Determination of the biaxial strain in the (001) plane at which Ga2In6Te3Se5 (Pm) attains a specified mean nearest-neighbour distance

At which biaxial strain in the (001) plane does the mean nearest-neighbour distance of Ga2In6Te3Se5 (Pm) come to 2.6306 Å, to within 0.0020 Å? This is answered here by PBE+D3(BJ) calculations using VASP 6.6.1. Calculations are available only at the settings -2, -1, 0, +1 and +2 %.

The search is begun at 0 %, where 2.6486 Å is found.
The current value being too high, the next setting is taken on the side indicated by the fact that stretching a crystal usually moves its atoms apart. At -2 %, 2.6309 Å is found.
The tolerance is met, and no further runs are needed. In all, two runs were made.